In this part I wanted to find out which of 11 crystals of space group P4/mmm that contain phosphorus has an elastic constant C12 of 212.0 GPa, within 8.0 GPa. I calculated the elastic constant C12 for one candidate at a time with PET-OMAD-S in UPET.

Earlier calculations give the formation energy for every candidate. I list them below.

\begin{tabular}{lr}
\hline
candidate & formation energy (eV/atom) \\
\hline
Ca6SbPCl6 & -1.978 \\
Cs2AuPCl6 & -1.089 \\
Ag6AsP & 0.124 \\
Sc5GaP6 & -1.257 \\
TaNbP2 & -0.589 \\
AlPt5P & -0.639 \\
Mg2CdPCl3 & -1.163 \\
InPt5P & -0.457 \\
KSn2PCl6 & -0.581 \\
CaMg2PN & -0.884 \\
Ca6AsPCl6 & -2.058 \\
\hline
\end{tabular}

Since earlier results for crystals of space group P4/mmm that contain phosphorus show that a higher formation energy mostly means a higher elastic constant C12, I used the formation energy to decide where to look next. I started with Ca6AsPCl6, which gave 14.1 GPa. Since the result was below the target, I moved to a higher formation energy and tried InPt5P (-0.457 eV/atom), which gave 207.6 GPa. This crystal is the one I was looking for, so the search ended there.